The task is to find the strain along [11-20] under uniaxial stress at which the volume per atom of RuMo (WC type) reaches 14.889 Å³, within 0.009 Å³. Calculations with MACE-MPA-0 in MACE answer it. Only -2, -1, 0, +1 and +2 % can be used. Other settings are not available for runs.

The search starts at -2 %. The result is 14.794 Å³. So far the result is too low. Since stretching a crystal usually gives it more volume, the search moves to 0 %. That run gives 14.890 Å³.

The result meets the target of 14.889 Å³ within the tolerance. The search stops after two runs. Interpolation between the runs puts exactly 14.889 Å³ at about -0.02 %.